Finding the pressure that gives Cd3Te2Se (Imm2) a set band gap

VASP calculations with PBE guide the search. The target is a band gap of 0.762 eV for Cd3Te2Se (Imm2), within 0.020 eV. We vary the pressure. The crystal structures come from an earlier relaxation with PBEsol. Only a fixed set of settings is available: 0, 2, 4 and 8 GPa.

Run one uses 0 GPa and yields 0.611 eV. With the first run placed at the extreme end of the range and its result too low, the search could only move in one direction. 4 GPa was therefore tried next, giving 0.797 eV. Between 0 GPa and 4 GPa the value crosses the target. At 2 GPa, inside this range, we find 0.711 eV. The search ends without a match. Results for 2 GPa and 4 GPa bracket the target of 0.762 eV, but both miss the tolerance. We report 4 GPa as the closest, at 0.797 eV. Linear interpolation puts the target near 3.2 GPa.